A crystal among crystals that contain aluminium with the target minimum direct gap

My goal was to find, among 11 crystals that contain aluminium, one whose minimum direct gap comes to 1.4 eV within 0.1 eV. I ran r2SCAN calculations in GPAW for one candidate at a time.

For guidance I used the known mean atomic mass of each candidate, given in this table.

```
candidate,mean atomic mass (u)
GaAlSb2 (Pmc2_1),85
Al5In2As6P (Cm),60
Zn3Al2S6 (R3),40
AlInBAs3 (Cm),63
Al5BN6 (P3m1),19
Sc2Al3B3N8 (Pm),20
LaAl2InO6 (R32),40
AlTlCdTe4 (I-4),122
BaAl2SnO6 (I-42m),41
AlIn5N6 (R3),57
Al2Ru (Fddd),52
```

Earlier results for crystals that contain aluminium show that those with a higher mean atomic mass mostly have a smaller minimum direct gap, so I used that to guide my choice. The first crystal I calculated was Zn3Al2S6, which gave 3.2 eV. That was too high. I tried GaAlSb2 next, with a mean atomic mass of 85 u, which is higher, and found 0.8 eV. Following a straight line through the last two results, the target lies at a mean atomic mass of about 74 u. The nearest crystal left is AlInBAs3 (63 u), and its result was 0.8 eV. That was too low. I tried Al2Ru next, with a mean atomic mass of 52 u, which is lower, and found 1.3 eV. So this is the crystal I was looking for, and I stopped after four runs.